Goal: a strain normal to the plane of 1.06 % (within 0.09 %) for YB2 (P6/mmm), to be reached by adjusting the biaxial strain in the (0001) plane. All runs used PBE in VASP. The runs were limited to -2, -1, +1 and +2 %. No other settings were possible.

The first run, at +1 %, gave -0.43 %. So far the result was too low. It is known that a crystal that is stretched in a plane usually gets thinner across it. On that basis -1 % was chosen next. It gave 0.48 %. From a straight line through the last two points, the target lay at about -2.3 %. At -2 %, the nearest available setting, the result was 1.02 %. That met the target within the tolerance. The search was closed after three runs.